## Which of the sulfur-doped crystals meets a target substitution energy?

The aim is to identify, from 15 sulfur-doped crystals, a crystal whose substitution energy equals 2.0 eV with a tolerance of 0.2 eV. Candidates are calculated one after another with PBEsol in the unnamed code.

The table below gives the change in volume per atom of each candidate, taken from previous calculations.

| candidate | crystal structure | defect | change in volume (%) |
|---|---|---|---|
| Bi2SeO2 | I4/mmm | S-doped, cell of 25 atoms | −0.90 |
| MoN | P6_3/mmc | S-doped, cell of 32 atoms | 2.80 |
| Ti3Se4 | P6_3/m | S-doped, cell of 28 atoms | −0.65 |
| Ti8C5 | R-3m | S-doped, cell of 26 atoms | 2.52 |
| KMo3Se3 | P6_3/m | S-doped, cell of 28 atoms | −0.49 |
| Sr3V2O8 | R-3m | S-doped, cell of 52 atoms | 2.75 |
| Y3BiO3 | C2/m | S-doped, cell of 28 atoms | 3.08 |
| LiLa2FeO6 | R-3 | S-doped, cell of 40 atoms | 3.77 |
| NbO | Pm-3m | S-doped, cell of 24 atoms | 4.05 |
| Cu2ZnSnSe4 | I-4 | S-doped, cell of 40 atoms | −0.77 |
| TiSi2Ge3N8 | Pm | S-doped, cell of 42 atoms | 2.76 |
| La2BiO2 | I4/mmm | S-doped, cell of 25 atoms | 3.43 |
| InCuSe2 | I-42d | S-doped, cell of 32 atoms | −0.91 |
| Cd2Si2As3P | C2 | S-doped, cell of 32 atoms | 0.82 |
| In8As5N3 | I-4m2 | S-doped, cell of 32 atoms | −0.61 |

The choice of candidates is guided by the observation, from earlier results for sulfur-doped crystals, that a larger change in volume per atom tends to coincide with a higher substitution energy.

1. The initial calculation, for S-doped In8As5N3, returns a substitution energy of −1.5 eV.
2. As this falls short of the target, a crystal with a larger change in volume per atom is chosen next: S-doped Y3BiO3, with 3.08 %, which gives 2.8 eV.
3. A linear estimate from the last two results suggests that the target corresponds to a change in volume per atom near 2.39 %. The nearest remaining candidate is S-doped Ti8C5, with 2.52 %, which yields −0.1 eV.
4. A straight line through the last two results places the target at a change in volume per atom of about 2.93 %. Of the remaining candidates, S-doped MoN (2.80 %) comes closest and gives 2.0 eV.

Agreement with 2.0 eV is achieved within the tolerance, identifying this crystal as the one sought.